To find which of 13 films that contain cadmium reaches a surface energy of 1.396 J/m² within 0.009 J/m², calculations with PET-OMAD-S+D3(BJ) in UPET 0.3.1 are made candidate by candidate.

The mean nearest-neighbour distance of each candidate is known from earlier calculations and is listed below.

| candidate | crystal structure | film | mean nearest-neighbour distance (Å) |
|---|---|---|---|
| ZnCdSeS(11-20) | R3m | 4.1 Å | 2.33 |
| ZnCdHgS3(010) | Imm2 | 4.0 Å | 2.35 |
| ZnCd3Se4(010) | Cm | 4.2 Å | 2.47 |
| CdS(10-10) | wurtzite | 10.7 Å | 2.46 |
| Zn4CdS5(11-20) | R3m | 7.7 Å | 2.28 |
| Cd2SeS(11-20) | R3m | 4.2 Å | 2.48 |
| CdTe(110) | zinc blende | 13.8 Å | 2.75 |
| CdSnO3(11-20) | R-3 | 5.5 Å | 2.05 |
| Mg2CdSe3(010) | Cc | 6.3 Å | 2.52 |
| Mg4CdS5(100) | I-4m2 | 4.0 Å | 2.37 |
| ZnCdF4(010) | Cmmm | 14.0 Å | 2.06 |
| MgZnCd2S4(010) | Cm | 4.0 Å | 2.33 |
| Cd2TeSe(11-20) | P3m1 | 8.8 Å | 2.63 |

Among films that contain cadmium, a larger mean nearest-neighbour distance has mostly gone with a lower surface energy in earlier results, and this guides the search. The first candidate is Zn4CdS5(11-20), and its surface energy comes out as 0.692 J/m². Next, because the value is too low, comes CdSnO3(11-20), whose mean nearest-neighbour distance of 2.05 Å is smaller. Its result is 1.401 J/m². Since this is within the tolerance of the target value, this crystal is the one that was looked for, found after two runs.